## Searching lead-doped crystals for a wanted substitution energy

Here we ask which of 14 lead-doped crystals comes within 0.07 eV of a substitution energy of 0.85 eV. Calculations with LDA in CP2K 2026.2 are run for one candidate after another. The table below gives the distance to the site's neighbours for each candidate, taken from earlier calculations.

```
candidate    crystal structure                      defect  mean distance to neighbours (Å)
CaAl2              cubic Laves  Pb-doped, cell of 48 atoms                             2.90
In4Te3                    R-3m  Pb-doped, cell of 28 atoms                             3.15
Ag2BrCl                   R-3m  Pb-doped, cell of 28 atoms                             2.93
SiBi4Te7                 P-3m1  Pb-doped, cell of 48 atoms                             3.15
CdP2                    Pna2_1  Pb-doped, cell of 24 atoms                             2.53
GeSb2Te2S2                 R3m  Pb-doped, cell of 28 atoms                             2.97
Mo3Sb7                   Im-3m  Pb-doped, cell of 40 atoms                             2.98
GaInSbP                   P3m1  Pb-doped, cell of 36 atoms                             2.72
Al3BiSbAs                 P3m1  Pb-doped, cell of 24 atoms                             2.81
CaF2                  fluorite  Pb-doped, cell of 48 atoms                             2.45
GaIn3P4                  P-43m  Pb-doped, cell of 32 atoms                             2.64
GaIn3Te2Se2               P3m1  Pb-doped, cell of 32 atoms                             2.81
SiSn                      P3m1  Pb-doped, cell of 24 atoms                             2.73
InTe                 rock salt  Pb-doped, cell of 32 atoms                             3.11
```

Earlier results for lead-doped crystals show that those with a larger distance to the site's neighbours mostly have a lower substitution energy. We use this to guide the choice among the candidates.

Our first calculation is for Pb-doped CaF2, with a result of 5.41 eV. That is too high, so next we take a crystal with a larger distance to the site's neighbours: Pb-doped In4Te3, whose distance to the site's neighbours is 3.15 Å. It gives -0.05 eV. A straight line through the last two results puts the target at a distance to the site's neighbours of about 3.03 Å. Of the candidates left, Pb-doped Mo3Sb7 comes nearest (2.98 Å), and it gives 0.89 eV. This is the crystal that meets the target, found after three runs.